At which biaxial strain in the (010) plane does the volume per atom of VWO4 (Cmmm) come to 10.993 Å³, within 0.020 Å³? Calculations with PBE in VASP are used to answer this. No runs can be made at settings other than -1, -0.5, 0, +0.5 and +1 %.

The first run, at 0 %, gives 10.861 Å³. So far the result is too low. It is known that stretching a crystal usually gives it more volume. This points to +1 % as the next setting, and it gives 11.034 Å³.

With the target bracketed by 0 % and +1 %, the next setting is +0.5 %. The result is 10.948 Å³. No setting meets the target. +0.5 % and +1 % are neighbouring settings whose results bracket 10.993 Å³, but neither lies within the tolerance. The closer one is +1 %, with 11.034 Å³. A straight line between the two results reaches 10.993 Å³ at about +0.76 %.